### Crystals that contain lithium: selection by elastic constant C44

Among 9 crystals that contain lithium, one is sought whose elastic constant C44 equals 53.43 GPa within 2.00 GPa. Each candidate is calculated in turn with LDA in ABINIT.

The following table summarizes the mean nearest-neighbour distance of the candidates, as obtained in earlier calculations.

```json
[
  {"candidate": "LiAgS (half-Heusler)", "mean nearest-neighbour distance (Å)": 2.5206},
  {"candidate": "LiZnN (half-Heusler)", "mean nearest-neighbour distance (Å)": 2.0716},
  {"candidate": "LiZnAs (half-Heusler)", "mean nearest-neighbour distance (Å)": 2.5091},
  {"candidate": "LiZnP (half-Heusler)", "mean nearest-neighbour distance (Å)": 2.4234},
  {"candidate": "LiCdBi (half-Heusler)", "mean nearest-neighbour distance (Å)": 2.9045},
  {"candidate": "LiBeSb (P4/nmm)", "mean nearest-neighbour distance (Å)": 2.5951},
  {"candidate": "LiH (rock salt)", "mean nearest-neighbour distance (Å)": 1.9547},
  {"candidate": "LiF (rock salt)", "mean nearest-neighbour distance (Å)": 1.9526},
  {"candidate": "NaLi2As (Heusler)", "mean nearest-neighbour distance (Å)": 2.7129}
]
```

In earlier results for crystals that contain lithium, those with a larger mean nearest-neighbour distance mostly had a lower elastic constant C44. The search relies on this trend when choosing candidates.

The search begins with LiAgS, and the calculation gives 25.57 GPa.

Because the last result is too low, the search moves to a crystal with a smaller mean nearest-neighbour distance, namely LiZnN (2.0716 Å). The result is 85.79 GPa.

A straight line through the last two results places the target at a mean nearest-neighbour distance of about 2.3129 Å. Of the remaining candidates, LiZnP comes nearest, with 2.4234 Å, and it gives 65.44 GPa.

Because the last result is too high, the search moves to a crystal with a larger mean nearest-neighbour distance, namely LiZnAs (2.5091 Å). The result is 54.41 GPa.

This is close enough to the target of 53.43 GPa, and the search among the crystals ends here.